We seek the biaxial strain in its plane that brings the effective electron mass of WMoO6 (single layer) to 0.510 mₑ. The tolerance is 0.010 mₑ. Calculations use PBEsol in SIESTA. Calculations are available only at -2, -1, 0, +1 and +2 %.

The search begins at 0 %, with a result of 0.442 mₑ. This falls short of the target. A single run gives no direction. At +1 %, the result is 0.510 mₑ. It matches the target of 0.510 mₑ within the tolerance. No further runs are needed.